Finding the strain along [001] under uniaxial stress that gives In3AsP2 (Cc) a chosen uniaxial stress

Here we look for the strain along [001] under uniaxial stress at which the uniaxial stress of In3AsP2 (Cc) equals -0.333 GPa, within 0.060 GPa, based on GFN1-xTB calculations in tblite 0.8.0. Runs are available only at the following settings: -1, -0.5, +0.5 and +1 %.

The first calculation is done at +1 % and comes out at 0.607 GPa. So far the result is too high. It is known that more stretching needs more tensile stress, which points the search toward -0.5 %. That run gives -0.297 GPa. This result is close enough to the target of -0.333 GPa, and the search stops after two runs.